Dependence of the volume per atom of Ta5N6 (P6_3/mcm) on strain along [11-20] under uniaxial stress

This section determines the strain along [11-20] under uniaxial stress required for Ta5N6 (P6_3/mcm) to reach a volume per atom of 11.110 Å³ within 0.006 Å³. All runs were performed in UPET at the PET-OMat-S level. Runs can be carried out at -0.8, 0, +0.8 and +1.6 % and at no other settings.

An initial calculation at 0 % resulted in 11.154 Å³. Because stretching a crystal usually gives it more volume, a result that is too high indicates on which side the next setting lies. -0.8 % was therefore run, giving 11.114 Å³. The target of 11.110 Å³ is thereby met within the tolerance, and the search was stopped.